Goal: among 10 films with (100) faces, find one whose ionisation energy is 6.1 eV, allowing 0.1 eV either way. We run HSE06 in the unnamed plane-wave code for one candidate at a time. These calculations start from structures that had already been relaxed with r2SCAN.

Here is the band gap of each candidate, taken from earlier calculations.

```
candidate        crystal structure    film  band gap (eV)
ThHfSi2O8(100)               I-4m2  10.3 Å            5.8
Cu2GeTeS2(100)                Imm2   7.8 Å            1.2
ZnHg2TeS2(100)                Imm2   6.4 Å            2.1
Cu2SiTe3(100)                 Imm2   4.2 Å            1.5
Sc2GaN3(100)                Cmc2_1  10.7 Å            1.9
Ga2AgAsSe2(100)              I-4m2   4.0 Å            0.9
YSc4N5(100)                   C2/m  18.8 Å            1.2
RhP2(100)                   P2_1/c  10.6 Å            0.3
IrSnSe(100)                 P2_1/c  11.8 Å            0.5
ZrTiO4(100)                   Pmma   7.8 Å            4.0
```

To choose among the candidates, we lean on earlier results for films with (100) faces. In those, a larger band gap mostly came with a higher ionisation energy. Our first calculation is for IrSnSe(100). The result is 4.3 eV. That is too low, so we pick a crystal with a larger band gap next: ZnHg2TeS2(100), whose band gap is 2.1 eV. It gives 6.1 eV. This crystal meets the target of 6.1 eV within the tolerance, and the search ends.